Finding the biaxial strain in the (010) plane that gives GaIn4P5 (Cm) the in-plane stress we want

The question here is simple: which biaxial strain in the (010) plane gives GaIn4P5 (Cm) an in-plane stress of −2.07 GPa, to within 0.40 GPa? We answer it step by step with LDA calculations in VASP 6.6.1. We are limited to a fixed set of settings here, namely -3, -1.5, +1.5 and +3 %, so no other values can be chosen.

The first run, at −3 %, gives −4.47 GPa. At the moment the value is too low. It helps to recall that more stretching needs more tensile stress. Following this, we choose +1.5 %, and the result is 2.14 GPa.

The last two runs define a straight line, which crosses the target near −1.4 %. The closest setting on offer is −1.5 %. It gives −2.22 GPa. That falls within the tolerance, and the search is complete.

For reference, here are all of the runs from this example, in the order we made them.

```
strain (%)  in-plane stress (GPa)
−3                          −4.47
1.5                          2.14
−1.5                        −2.22
```